### Searching crystals of space group Cmmm that contain nitrogen for a given bulk modulus

The task is to find, among 11 crystals of space group Cmmm that contain nitrogen, one with a bulk modulus of 203 GPa ± 5 GPa. The candidates are calculated one after another with PBEsol in the unnamed code.

Values of volume per atom, known from earlier calculations, are as follows for each candidate.

| candidate | volume per atom (Å³) |
|---|---|
| Ti3NbN4 | 9.61 |
| ZrHfTi2N2 | 13.70 |
| HfTiN | 13.54 |
| Ti2NbMoN4 | 9.76 |
| ZrHf2NbN4 | 11.26 |
| Y2Sc4AlGaN8 | 11.55 |
| HfTi2N | 14.47 |
| Hf3TiN4 | 10.94 |
| Hf3NbN4 | 11.19 |
| Ti2TaNbN4 | 9.95 |
| Zr3HfN4 | 11.70 |

For crystals of space group Cmmm that contain nitrogen, earlier results suggest that a larger volume per atom usually comes with a lower bulk modulus, so the choice follows that trend.

For HfTi2N, chosen first, the result is 157 GPa. A candidate with a smaller volume per atom should bring the value up. The next one is HfTiN, whose volume per atom is 13.54 Å³, and it gives 211 GPa. From a linear estimate, the target corresponds to a volume per atom of roughly 13.68 Å³. We therefore calculate ZrHfTi2N2, whose volume per atom of 13.70 Å³ is nearest to this, and obtain 206 GPa. Since this value is within the tolerance of the target, the crystal is the one sought, found after three runs.